# Uniaxial strain along z as a means of setting the volume per atom of C (diamond)

We seek the uniaxial strain along z at which the volume per atom of C (diamond) equals 5.53 Å³ to within 0.01 Å³. The calculations use LDA as implemented in the unnamed plane-wave code. Runs are limited to -3, -2.5, -2, -1.5, -1, -0.5, 0, +0.5, +1.5, +2, +2.5 and +3 %, and no intermediate settings are available.

The initial calculation at 0 % yields 5.51 Å³. Physically, stretching a crystal usually gives it more volume. As the value so far is too low, the next run was made with +3 %, which yields 5.67 Å³. From the last two runs, a linear estimate puts the target at roughly +0.38 %. The run at +0.5 %, the nearest available setting, gives 5.53 Å³. At +0.5 % we obtain 5.53 Å³, which meets the target. In total, three runs were needed.